The aim is to find the biaxial strain in the (0001) plane at which LiNbF6 (R-3) has a band gap of 5.266 eV (within 0.005 eV), using PBE calculations carried out with CP2K 2026.2. Runs are restricted to -3, -2, -1 and 0 %.

Starting at 0 %, the calculation yields 5.194 eV.

Here the opening run sat at a limit of the range and came out too low. The search therefore turns to the remaining side, where -1 % gives 5.233 eV.

A linear estimate from the last two points puts the target near -1.8 %, so the next run is at -2 %, the closest available setting. It yields 5.265 eV.

With this value inside the tolerance, the search is complete.